The target was a band gap of 6.071 eV, within 0.200 eV, among 12 crystals that contain selenium. Each candidate was calculated separately with GLLB-SC in GPAW. The crystal structures had been relaxed beforehand with PBE. The candidates and their known values of mean atomic mass were as follows.

| candidate | structure | mean atomic mass (u) |
|---|---|---|
| CaSeO4 | I4_1/a | 31 |
| MgZn2CdSe4 | P-42m | 73 |
| Mg3CdSe4 | P-43m | 63 |
| ZnCd5Se6 | R3 | 92 |
| Ge3TeSeS | P3m1 | 76 |
| Zn3Be2Te3Se2 | R3m | 75 |
| Ge2TeSe | R-3m | 88 |
| NbTl3Se4 | I-43m | 128 |
| Ge3SeS5 | C2 | 51 |
| Mg3Se2S | P3m1 | 44 |
| NbTl6AsSe8 | P-43m | 127 |
| Ge2SeS | Pmm2 | 64 |

In earlier results for crystals that contain selenium, those with a higher mean atomic mass had mostly shown a smaller band gap. The candidates were selected on this basis.

1. The first candidate, NbTl6AsSe8, gave a band gap of 1.730 eV.
2. This was too low, so a crystal with a lower mean atomic mass came next: Ge3SeS5, with 51 u. It gave 3.693 eV.
3. The result fell short of the target, and CaSeO4, whose mean atomic mass was 31 u, was chosen for its lower mean atomic mass. It gave 6.005 eV.

The result matched the target of 6.071 eV within the tolerance, so this crystal was the one sought.